# Finding the biaxial strain in the (0001) plane that gives AlAg (WC type) a chosen strain normal to the plane

For AlAg (WC type), we search for the biaxial strain in the (0001) plane that gives a strain normal to the plane of −1.07 % within 0.20 %. The calculations use SevenNet-0 in SevenNet. Only the settings -2, -1, +1 and +2 % are open to calculation.

A first calculation at −1 % gives 1.09 %. The current result is too high. It is known that a crystal that is stretched in a plane usually gets thinner across it. The search accordingly steps to +1 %, where the value becomes −1.02 %. The result meets the target within the tolerance, and the search stops after two runs.